A series of PBEsol calculations in GPAW was undertaken to establish the pressure at which the lattice parameter a of Li2AuSn (F-43m) lies within 0.0080 Å of 6.3399 Å. It should be noted that results can be obtained only at 0, 1.5, 3, 4.5 and 6 GPa.

The initial run was made at 0 GPa and produced 6.4513 Å. It is established that pressure usually shortens the lattice parameters. Given that the value so far is too high, the next setting to examine is 1.5 GPa, and its result is 6.4052 Å. A linear estimate from the last two results places the target at about 3.6 GPa. The run was made at 3 GPa, the closest setting available, and yielded 6.3635 Å. On a straight-line estimate through the last two results, the target lies at about 3.8 GPa. The next run was therefore made at 4.5 GPa, the nearest possible setting, and gave 6.3258 Å. No setting meets the tolerance. The neighbouring settings 3 GPa and 4.5 GPa give results on either side of the target of 6.3399 Å, but neither lies close enough to it. The closer of the two is 4.5 GPa, at 6.3258 Å. Linear interpolation between the two results places the target at approximately 3.9 GPa.